This search addresses the pressure at which Si2GeN4 (Pm) attains a minimum direct gap of 4.031 eV (tolerance 0.020 eV), using GPAW 26.7.0 at the PBEsol level. Only the settings 0, 5, 10 and 15 GPa were accessible to the calculations.

The search is started at 0 GPa, where 3.682 eV is obtained.

The value from the first run at an extreme setting was found to be too low, which left settings on one side only. 10 GPa was taken next and gave 4.042 eV.

With this value, the target of 4.031 eV is reached within the tolerance after two runs, and the search was stopped.